### Search over biaxial strain in the (10-10) plane for a chosen volume per atom of MoN (P6_3/mmc)

Calculations with PBE in the unnamed code are used to find the biaxial strain in the (10-10) plane at which MoN (P6_3/mmc) has a volume per atom of 10.148 Å³, within 0.020 Å³. Calculations can be performed at -1.6, -0.8, 0, +0.8 and +1.6 % only.

A first calculation at 0 % gives 10.089 Å³. It is known that stretching a crystal usually gives it more volume. As the value so far is too low, +1.6 % is the appropriate next setting. It yields 10.307 Å³. Drawing a straight line through the last two results puts the target near +0.43 %. The next run uses +0.8 % and gives 10.197 Å³. Between 0 % and +0.8 % the result passes the target of 10.148 Å³, but both values stay outside the tolerance and no further setting is available. The best result is 10.197 Å³, at +0.8 %. A straight line through the two results reaches the target at about +0.44 %.